### Solving for the biaxial strain in the (001) plane at which Ba2TiSnO6 (Fm-3m) reaches a target volume per atom

At which biaxial strain in the (001) plane does the volume per atom of Ba2TiSnO6 (Fm-3m) come to 13.47 Å³, within 0.03 Å³? We answer this with rigid-ion Morse calculations in LAMMPS 22 Jul 2025. The available settings are -2.4, -1.2, 0, +1.2 and +2.4 %. No others can be used.

The search begins at 0 %. This gives 13.40 Å³.

The value so far is too low. We know that stretching a crystal usually gives it more volume. The next setting is therefore +1.2 %. It gives 13.57 Å³. The search ends without a match. Neighbouring settings 0 % and +1.2 % bracket the target 13.47 Å³. Both results lie outside the tolerance. Setting 0 % comes closest, with 13.40 Å³. Interpolating between the two gives about +0.5 %.